At which pressure does the mean nearest-neighbour distance of NbS (NiAs type) come to 2.513 Å, to within 0.002 Å? We answer this question with r2SCAN calculations in GPAW 26.7.0. The search is restricted to the settings at which runs can be performed, namely 0, 2.5, 5 and 7.5 GPa.

We begin at 0 GPa, which yields 2.523 Å. Because pressure usually brings the atoms closer together, a result that is too high tells us on which side of the current setting to look. The next run uses 5 GPa and yields 2.503 Å.

From a linear estimate based on the last two runs, the target should be reached at about 2.5 GPa. The run at 2.5 GPa, the nearest possible setting, gives 2.512 Å. The result is within the tolerance, so the target of 2.513 Å is met and no further runs are needed.